### Search among crystals with the zinc-blende structure for a given Debye temperature

This search looks for a Debye temperature of 1061.18 K, within 10.00 K, among 13 crystals with the zinc-blende structure. Each candidate is calculated in turn, using WC in GPAW 26.7.0. The following table gives the known mean nearest-neighbour distance of the candidates. All values are from earlier calculations.

```
candidate  mean nearest-neighbour distance (Å)
TiC                                     2.0303
SiSn                                    2.5958
InP                                     2.5438
BP                                      1.9590
MgTe                                    2.7882
HgTe                                    2.8224
ZnTe                                    2.6231
MgS                                     2.4478
TaC                                     2.0776
AlP                                     2.3700
InAs                                    2.6332
SiGe                                    2.4057
MgSe                                    2.5711
```

The choice follows a trend seen in earlier results for crystals with the zinc-blende structure. When the mean nearest-neighbour distance is larger, the Debye temperature is mostly lower.

Candidate 1 is InAs, with a result of 236.71 K. Below the target, so we move to a smaller mean nearest-neighbour distance. TiC has 2.0303 Å and gives 430.36 K. This is too low. So a crystal with a smaller mean nearest-neighbour distance is next: BP, with 1.9590 Å. It gives 1066.22 K. The search is complete. This is the crystal it was looking for.